Among 14 crystals with the spinel structure that contain oxygen, a crystal is sought whose lattice parameter a is 8.9292 Å, to within 0.0400 Å. For this purpose the lattice parameter a is calculated candidate by candidate with r2SCAN using the unnamed code.

The table below lists the known mean atomic mass of each candidate.

```
candidate  mean atomic mass (u)
ZnIn2O4                      51
MgRh2O4                      42
ZnGa2O4                      38
ZnAl2O4                      26
In2CuO4                      51
V2CoO4                       32
Na2WO4                       42
AlPt2O4                      69
CaCo2O4                      32
ZnCr2O4                      33
Zn2SnO4                      45
Cr2CoO4                      32
CaIn2O4                      48
LiCo2O4                      27
```

For crystals with the spinel structure that contain oxygen, a higher mean atomic mass has mostly been found to go with a larger lattice parameter a in earlier results, and the choice of the next candidate is guided accordingly. A value of 7.9253 Å results for LiCo2O4, the first candidate. The value is too low. The next candidate is therefore ZnIn2O4, whose mean atomic mass is higher, at 51 u, and for which 8.9256 Å is obtained. The target of 8.9292 Å is met within the tolerance, and the search among the crystals ends here.